### Tuning BN (single layer) to a chosen band gap by varying the biaxial strain in its plane

Using VASP 6.6.1 with PBEsol, we search for the biaxial strain in its plane at which BN (single layer) has a band gap of 4.46 eV, to within 0.01 eV. Runs can be done at 0, +0.75, +1.5 and +2.25 %, but not at any setting in between or beyond.

We start at 0 % and get 4.63 eV. The value from the first run, taken at one end of the settings, is too high. Settings on one side are all that is left to try. Next comes +0.75 %, giving 4.58 eV. A straight line through the last two runs reaches the target at about +2.55 %. The nearest available setting is +2.25 %, which gives 4.46 eV. That is close enough to the target of 4.46 eV, so the search ends after three runs.